Screening of crystals of three elements for a target density

Among 9 crystals of three elements, one with a density of 4.42 g/cm³, within 0.20 g/cm³, was sought. The density was calculated for one candidate at a time with UPET 0.3.1 at the PET-OMAD-S level. Known values of the mean atomic mass for the candidates are listed as follows.

| candidate | structure | mean atomic mass (u) |
|---|---|---|
| Na3LiBr4 | P-43m | 49 |
| Ca2Nb2O7 | C2/m | 34 |
| TiRhSb | half-Heusler | 91 |
| Ti2P4Te | P-6m2 | 50 |
| GaInS3 | Cm | 56 |
| PbTiO3 | I4/mcm | 61 |
| TaCrC2 | P-6m2 | 64 |
| AgPbAs | P4_2/mmc | 130 |
| MgAlAu2 | P6_3/mmc | 111 |

Among crystals of three elements, a higher mean atomic mass has mostly been found together with a higher density in earlier results. The choice of the next candidate is guided by this.

A first calculation for Ti2P4Te gave 3.46 g/cm³.

Since the last result was too low, a candidate with a higher mean atomic mass was taken. For PbTiO3 (61 u), 8.36 g/cm³ was obtained.

The value exceeds the target. Accordingly, GaInS3, whose mean atomic mass is lower at 56 u, was calculated next and yielded 4.43 g/cm³.

The target of 4.42 g/cm³ is thus met within the tolerance, and the search is concluded after three runs.